**Matching a wanted electron affinity within a set of films that contain chlorine**

The task is to find, among 14 films that contain chlorine, a crystal with an electron affinity of 3.65 eV, within 0.08 eV. We calculate the electron affinity for one candidate after another, with HSE06 in VASP. We take the crystal structures as relaxed earlier with PBEsol.

The following table gives the band gap for each candidate, as obtained in earlier calculations.

| candidate | crystal structure | film | band gap (eV) |
|---|---|---|---|
| CsTlCl2(001) | – | 14 Å, Tl at the surface | 4.5 |
| Cu5Br2Cl3(110) | – | 9 Å, Br at the surface | 2.6 |
| Cs2Ga2Br3Cl3(110) | Fmm2 | 11.3 Å | 1.6 |
| CsCl(110) | rock salt | 4.9 Å | 5.5 |
| Tl2BrCl(11-20) | R-3m | 6.8 Å | 2.6 |
| CuCl(11-20) | wurtzite | 9.3 Å | 3.0 |
| CsAgCl2(001) | – | 14 Å, Ag at the surface | 3.6 |
| Cu2Ag3Cl5(110) | – | 10 Å, Cu at the surface | 2.2 |
| Cs2GeCl6(111) | Fm-3m | 11.8 Å | 3.7 |
| Cu5Cl3F2(110) | – | 9 Å, F at the surface | 2.1 |
| Mg3ClF5(110) | – | 10 Å, Cl at the surface | 4.2 |
| InAuCl2(001) | – | 9 Å, Au at the surface | 3.6 |
| InCl(001) | – | 9 Å, In at the surface | 2.3 |
| GdCl3(0001) | P6_3/m | 8.1 Å | 6.3 |

Among films that contain chlorine, a larger band gap has mostly gone together with a smaller electron affinity in earlier results. This helps us decide which candidate to try next. For CuCl(11-20), the first crystal we calculate, the electron affinity is 3.42 eV. That lies below the target, so we look for a smaller band gap. The choice is Cu5Br2Cl3(110), whose band gap is 2.6 eV, and the result is 3.67 eV. This crystal is the one we were looking for, so the search ends here.